**Tuning the mean nearest-neighbour distance of W2SeS3 (single layer) by share of W replaced by Mo**

This section determines the share of W replaced by Mo at which the mean nearest-neighbour distance of W2SeS3 (single layer) reaches 2.4164 Å, within 0.0006 Å, using PET-OMAD-S calculations in UPET 0.3.1. Runs can be carried out at 0, 25, 50, 75 and 100 %, and at no other setting.

The first run, at 100 %, gives 2.4091 Å. The value from the first run, made at the end of the available range, is too low. The search accordingly moves to the settings that remain on one side, beginning with 75 %, which gives 2.4099 Å. Because the previous step fell short, the setting is advanced to 25 %. The result is 2.4145 Å. Following a straight line through the two latest results leads to about 4 %. The nearest setting, 0 %, produces 2.4177 Å. No setting in the available range achieves the target of 2.4164 Å within the tolerance. The results for 0 % and 25 %, which are neighbours, lie on either side of it. The nearer of the two is 0 %, at 2.4177 Å, and a straight line through both results crosses the target at approximately 10 %.